## ZnFeCoSi (F-43m): finding the pressure that gives the wanted density

The density of ZnFeCoSi (F-43m) should come to 7.30 g/cm³ (tolerance 0.02 g/cm³). The pressure is varied, and each setting is calculated with PET-OMat-S in UPET. We can set up runs at 0, 3, 6 and 9 GPa and at no other setting.

First run at 0 GPa: 7.17 g/cm³. Current value too low. As pressure raises the density, 3 GPa is the setting to try now. It gives 7.31 g/cm³. That is within the tolerance of the target, so the search stops here.